For Ge (R-3), the biaxial strain in the (0001) plane was sought at which the calculated mean nearest-neighbour distance equals 2.531 Å within 0.001 Å. All runs used PBE in the unnamed code. Only the settings 0, +0.8, +1.6 and +2.4 % were accessible in the calculations.

A value of 2.511 Å is obtained in the first run, at 0 %.

Given that stretching a crystal usually moves its atoms apart, and that the value so far is too low, the next setting is +1.6 %. It gives 2.524 Å.

A linear estimate from the last two points puts the target near +2.46 %, so the next run is at +2.4 %, the closest available setting. It yields 2.531 Å.

This lies within the tolerance, so the search ends here.